A step-by-step search among crystals that contain phosphorus for a target minimum direct gap

Here is our question. Which of 16 crystals that contain phosphorus has a minimum direct gap of 0.6 eV, within 0.1 eV? We calculate the minimum direct gap for one candidate at a time, using WC in GPAW. Before these calculations, the structures were relaxed. The method used for that step was PBEsol.

Before starting, look at the mean atomic mass. The table gives it for all candidates.

```
candidate	structure	mean atomic mass (u)
Cs2Ni3P2I2	Fmm2	84.2
Li3AgPCl	R3m	32.5
Cu4PbP10	R3m	51.4
AlInP2	P3m1	50.9
Al2SbP	R3m	51.7
CaBe2P2	P-3m1	24.0
LiIn3P2Te2	P-4m2	83.6
In5AsP4	I-4	77.3
Al2GaAsP2	I-4m2	43.4
Ga2AsP	P3m1	61.3
Ga3As2P	Pmn2_1	65.0
Ga2InP3	Imm2	57.9
Si2P2O	Cmc2_1	26.8
Al4GaP5	Cm	33.3
Al2GaIn2P5	Imm2	50.8
Zn3P2	P4_2/nmc	51.6
```

The mean atomic mass is a good guide here. For crystals that contain phosphorus, earlier results show that a higher mean atomic mass mostly means a smaller minimum direct gap. We choose candidates with this in mind.

The first candidate is Al2GaAsP2. Its minimum direct gap comes out as 1.6 eV. The value lies above the target. The next candidate should have a higher mean atomic mass. LiIn3P2Te2 has 83.6 u, and it gives 0.7 eV. This crystal fits. The search is over.